For NbN (WC type), the biaxial strain in the (10-10) plane giving a density of 8.343 g/cm³, with a tolerance of 0.020 g/cm³, was searched for. The calculations were carried out at the revTPSS level using VASP. Runs are available at -3.6, -2.4, -1.2 and 0 % only.

The search was started at -3.6 %. The result was 8.627 g/cm³. A value that is too high has been obtained up to this point. Since stretching a crystal usually lowers its density, the setting -2.4 % is selected next, and the result is 8.478 g/cm³. Drawing a straight line through the last two points yields about -1.3 % for the target. The next run was therefore performed at -1.2 %, giving 8.334 g/cm³. The tolerance is met, and the search is concluded with three runs in total.